The aim is to find which of 15 crystals that contain tin has a mean nearest-neighbour distance of 3.1244 Å, within 0.0400 Å. The mean nearest-neighbour distance is calculated for one candidate at a time with MACE-MPA-0 in MACE 0.3.16.

For each candidate, the mean atomic mass is available in advance:

| candidate | structure | mean atomic mass (u) |
|---|---|---|
| BeCdSn2As4 | I-42m | 82.3 |
| HfGeSn2N4 | Cm | 68.1 |
| MgSn3S4 | R-3m | 63.6 |
| Co4SnP | P-6m2 | 64.2 |
| BaHfTiSnO6 | F-43m | 57.8 |
| FeSn2H6 | Fm-3m | 33.3 |
| Zr3Mn3Sn2 | P-6m2 | 84.5 |
| In3AgAu2Sn6 | Cm | 129.9 |
| HfSn | R-3m | 148.6 |
| GeSnO3 | C2/c | 47.9 |
| CoAg2Sn | F-43m | 98.3 |
| TiSn2Pb3O9 | Pm | 70.1 |
| HfGeSn2O8 | Pmmm | 51.4 |
| Co4Ag5Sn3 | P3m1 | 94.3 |
| V4GeSnC4 | P3m1 | 44.3 |

Among crystals that contain tin, a higher mean atomic mass has mostly gone with a larger mean nearest-neighbour distance in earlier results. The choice of candidates follows this trend. The search starts with TiSn2Pb3O9, which gives 2.0795 Å. The result is too low, so the next candidate has a higher mean atomic mass: HfSn, at 148.6 u. It gives 3.0982 Å. This is within the tolerance. The search ends after two runs with this crystal.